Calculations with PET-OMat-S in UPET are used to find the pressure that brings the density of AlBN2 (P3m1) to 3.376 g/cm³ within 0.005 g/cm³. Calculations are available only at the following settings: 0, 2, 4 and 8 GPa.

At 0 GPa, the initial run gives 3.269 g/cm³.

The value so far is too low. Since pressure raises the density, the next run uses 4 GPa, which gives 3.322 g/cm³.

Using a linear estimate from the last two runs, the target lies at about 8.1 GPa. The nearest available setting, 8 GPa, gives 3.373 g/cm³.

This satisfies the tolerance, and the search is concluded.